Tuning the minimum direct gap of Si3GeO8 (Immm) by pressure

Here we look for the pressure at which the minimum direct gap of Si3GeO8 (Immm) equals 3.708 eV, within 0.020 eV, based on PBEsol+D3 calculations in GPAW. Each crystal structure had first been relaxed with PBEsol, and these calculations build on that. Runs are available only at the following settings: 0, 2, 4, 6 and 8 GPa.

The first calculation is done at 0 GPa and comes out at 3.622 eV. Since the first value, taken at one end of the available settings, was too low, the remaining candidates all lie on a single side. Next comes 2 GPa, and it gives 3.712 eV. That is within the tolerance, so the search ends here. To hit 3.708 eV exactly, interpolation between the runs gives a setting of about 1.91 GPa.